**Finding the pressure that gives Al5GaAs3P3 (P3m1) a desired lattice parameter c**

Calculations with r2SCAN in VASP 6.6.1 are used to determine the pressure at which Al5GaAs3P3 (P3m1) reaches a lattice parameter c of 19.15 Å, allowing a deviation of 0.01 Å. Calculations are available only at 0, 1, 2 and 4 GPa, so the answer can be given only in terms of these settings.

The search begins at 0 GPa, where the calculation yields 19.30 Å.

It is established that pressure usually shortens the lattice parameters. As the value found up to this point is too high, the search continued at 2 GPa, where the calculation gave 19.15 Å. Since this agrees with the target of 19.15 Å within the tolerance, no further runs are needed.